The aim is to find, by calculation with PET-OMAD-S in UPET 0.3.1, the share of Cl replaced by I for which the Young's modulus of KCl (rock salt) equals 23.5 GPa within 0.7 GPa. Calculations are available at 0, 25, 75 and 100 % and at no other settings.

The search opens with a run at 100 %, which gives 14.2 GPa. Since the first run sat at a limit of the range and undershot, the remaining candidates all lie on one side. Of these, 75 % comes next, with a result of 16.7 GPa. A straight line through the last two runs reaches the target at about 7 %. The nearest available setting is 0 %, which gives 24.9 GPa. The runs at 0 % and 75 % fall on either side of the target. Accordingly, the next run is placed at 25 %, and it yields 21.6 GPa. No available setting meets the target of 23.5 GPa within the tolerance. It lies between the results for 0 % and 25 %, which are neighbours, and the nearer one is 0 %, giving 24.9 GPa. Joining the two results by a straight line gives about 11 %.